## Selecting crystals that contain tellurium by transverse speed of sound

Calculations with Stillinger-Weber in LAMMPS, done one candidate at a time, are used to find which of 15 crystals that contain tellurium has a transverse speed of sound of 2.3 km/s within 0.1 km/s.

Each candidate's mean atomic mass, known beforehand, is given in the following table.

| candidate | mean atomic mass (u) |
|---|---|
| Zn3Cd6HgTe8Se2 (C2) | 112.5 |
| ZnHg3TeSe2S (Amm2) | 123.1 |
| Hg5TeSe4 (I-4m2) | 144.6 |
| ZnCd3Te4 (Pm) | 114.1 |
| Hg6TeSe3S2 (Pm) | 136.0 |
| Hg7Te5SeS (Cm) | 153.8 |
| Zn2Cd2Te2SeS (Pmm2) | 90.2 |
| Zn4TeSeS2 (Amm2) | 66.5 |
| Zn6HgTe7 (R3m) | 106.1 |
| CdHg3TeSeS2 (Amm2) | 123.1 |
| Zn6Te2Se3S (C2) | 76.4 |
| ZnCd3Te2Se2 (Amm2) | 102.0 |
| Cd4HgTe5 (R3m) | 128.8 |
| CdHg3TeS3 (P3m1) | 117.2 |
| Cd3Hg3Te3Se2S (Cm) | 126.0 |

In earlier results for crystals that contain tellurium, crystals whose mean atomic mass is higher mostly had a lower transverse speed of sound. The search follows this rule within the family.

1. A first calculation, for Zn6HgTe7, yields 1.8 km/s.
2. The value is below the target. A candidate with a lower mean atomic mass, Zn6Te2Se3S at 76.4 u, gives 2.5 km/s.
3. Linear estimate: a mean atomic mass near 84.9 u. The closest remaining candidate is Zn2Cd2Te2SeS, at 90.2 u, with a result of 2.2 km/s.

The search ends here, since this crystal meets the target of 2.3 km/s.